### Searching crystals that contain germanium for a given effective electron mass

This entry searches 16 crystals that contain germanium for one with an effective electron mass of 0.107 mₑ, within 0.010 mₑ. Each candidate is calculated in turn with AM05 in SIESTA.

From earlier calculations, the candidates have the following values of minimum direct gap.

```
candidate                   minimum direct gap (eV)
Ag4SiGeS6 (P1)                                 0.75
GeSn2N4 (P2_1/m)                               0.31
Mg2ZrGeO6 (R3)                                 4.03
Zn2GeSnO6 (R3)                                 1.19
SiGeSn2O8 (Cmm2)                               0.88
SiGe2PbO8 (P3m1)                               0.62
Li2GeN2 (I4/mmm)                               2.27
Mg2SiGeO6 (Cm)                                 3.40
SiGe2SnO8 (P3m1)                               2.23
Mg3ZnGe2O8 (R-3m)                              2.17
SiGeO4 (P-42_1m)                               2.46
GeSnO4 (P-42_1m)                               0.34
ZrGe2SnO6 (P4/mmm)                             1.55
CsGeCl3 (cubic perovskite)                     0.82
Hf3SiGe2N8 (Pm)                                1.98
Mg2HfGeO6 (R3)                                 3.96
```

The choice here is guided by earlier results for crystals that contain germanium, where a larger minimum direct gap has mostly come with a larger effective electron mass.

The first crystal calculated is ZrGe2SnO6. Its effective electron mass is 0.291 mₑ.

That is too high, so the next candidate has a smaller minimum direct gap: GeSn2N4, with 0.31 eV. It gives 0.108 mₑ.

This crystal is within the tolerance, and the search is complete.